At which pressure does the mean nearest-neighbour distance of HfPbSO2 (P4/mmm) reach 2.2480 Å, within 0.0030 Å? This is answered by calculations with LDA in VASP. Within this protocol, a run can be made at each of 0, 3, 6, 9 and 12 GPa, and at no setting outside this list.

The first run, at 0 GPa, gives 2.2982 Å. So far the result is too high. It is known that pressure usually brings the atoms closer together. The search therefore continues with 6 GPa, and the calculation returns 2.2699 Å. Assuming a straight-line dependence through the last two runs, the target would be met at about 10.6 GPa. At 12 GPa, the nearest available setting, the result is 2.2460 Å. The deviation from the target is now within the tolerance. The search therefore ends after three runs.